This memo reports a search among 13 films with (110) faces that contain tantalum for one with a surface energy of 2.355 J/m², to within 0.060 J/m². Candidates are calculated one after another with PBE using VASP.

Below are the candidates with their mean nearest-neighbour distance, obtained in earlier calculations.

| candidate | crystal structure | film | mean nearest-neighbour distance (Å) |
|---|---|---|---|
| TaNbTc2(110) | Heusler | 6.8 Å | 2.695 |
| TaAlRu2(110) | P4/mmm | 8.8 Å | 2.613 |
| TaCoSb(110) | half-Heusler | 4.2 Å | 2.425 |
| TaAlO4(110) | I4_1md | 4.6 Å | 1.848 |
| Ta(110) | bcc | 9.3 Å | 2.784 |
| Ta2NbSiC2(110) | I4mm | 8.7 Å | 2.195 |
| TaWMo(110) | Fmm2 | 6.6 Å | 2.644 |
| TaNb3(110) | Fm-3m | 7.0 Å | 2.811 |
| Ta2W(110) | P4/mmm | 4.6 Å | 2.663 |
| Ta2VC3(110) | I4/mmm | 8.8 Å | 2.081 |
| ZrTaC2(110) | P4/mmm | 9.2 Å | 2.215 |
| TaNi2(110) | I4/mmm | 9.0 Å | 2.513 |
| TaP(110) | I4_1md | 5.9 Å | 2.473 |

Within films with (110) faces that contain tantalum, the mean nearest-neighbour distance and the surface energy have tended to rise together: those with a larger mean nearest-neighbour distance mostly have a higher surface energy. This informs the choice.

First up is Ta2VC3(110), at 1.432 J/m². Next, TaP(110), picked for its larger mean nearest-neighbour distance of 2.473 Å because the last value was too low. It returns 2.276 J/m². Drawing a straight line through the last two points places the target near a mean nearest-neighbour distance of 2.510 Å. TaNi2(110) (2.513 Å) is nearest among those left and gives 2.111 J/m². The result for TaNi2(110) moved away from the target, against the rule of thumb, so mean nearest-neighbour distance is not all that counts. The search continues. With the result too low, the search moves to TaAlRu2(110), whose mean nearest-neighbour distance is 2.613 Å, a larger value. It yields 2.369 J/m². That matches the target of 2.355 J/m², and the search ends after four runs.